## TlCuO2 (P6_3/mmc): biaxial strain in the (0001) plane required for a given volume per atom

This search determined the biaxial strain in the (0001) plane at which the volume per atom of TlCuO2 (P6_3/mmc) equalled 15.04 Å³ within 0.04 Å³, using r2SCAN in VASP 6.6.1. Only the settings -1.5, 0, +1.5 and +3 % were open to calculation.

Starting at +3 %, the calculation returned 15.93 Å³. The value so far was too high. Since stretching a crystal usually gives it more volume, the next run used +1.5 %, which gave 15.64 Å³. From the last two runs, a linear estimate placed the target at roughly −1.6 %. The nearest setting available was −1.5 %, which gave 15.04 Å³. This was within the tolerance, and the search ended.

A record of all runs, kept in the order in which they were made, follows.

\begin{tabular}{lr}
\hline
strain (\%) & volume per atom (Å³) \\
\hline
3 & 15.93 \\
1.5 & 15.64 \\
-1.5 & 15.04 \\
\hline
\end{tabular}